# Finding the share of Si replaced by Ge that gives Si (diamond) the wanted volume per atom

The goal is a volume per atom of 23.975 Å³, within 0.200 Å³, for Si (diamond). The setting to adjust is the share of Si replaced by Ge, and each run uses PBE in GPAW. Keep in mind that calculations are possible at 0, 12.5, 50, 87.5 and 100 % only.

Starting at 0 %, the result is 20.519 Å³.

Since the starting setting was an extreme one and its result came out too low, the search can only move in one direction. Trying 50 % gives 22.104 Å³.

Right direction, but not far enough yet. A run at 100 % gives 23.988 Å³.

That is close enough to 23.975 Å³ to lie within the tolerance, so the search stops after three runs.

An interpolated setting for exactly 23.975 Å³ would be about 99.7 %.